# Which strain along [110] under uniaxial stress brings BaMnSb2 (I4/mmm) to the desired volume per atom

Using MACE-MPA-0 in MACE, I searched for the strain along [110] under uniaxial stress at which the volume per atom of BaMnSb2 (I4/mmm) equals 30.65 Å³, within a tolerance of 0.02 Å³. Runs are possible only at the following settings: -1.5, -0.75, 0, +0.75 and +1.5 %.

The calculation at 0 %, the first of the series, gave 30.77 Å³. With the result too high, I relied on the fact that stretching a crystal usually gives it more volume. That points towards −0.75 %, which gave 30.66 Å³. As this is within the tolerance, no further runs were needed. The search took two runs in total.